So, for Sb2TeSeS (single layer), we're looking for the biaxial strain in its plane where the film height comes out at 6.57 Å, within 0.02 Å. Each run is a PBE calculation in GPAW. Our options for the calculation are 0, +1.5, +3 and +4.5 %. Any answer has to be one of these.

The first run, at 0 %, gives 6.88 Å. Look at where we started: an end of the range, and the value was already too high. Only one direction is left, so we go to +3 %, which gives 6.67 Å. A straight line through the last two runs hits the target at about +4.4 %. The nearest available setting is +4.5 %, and there we get 6.56 Å. This one meets the target, since +4.5 % gives 6.56 Å, and we needed three runs to get there.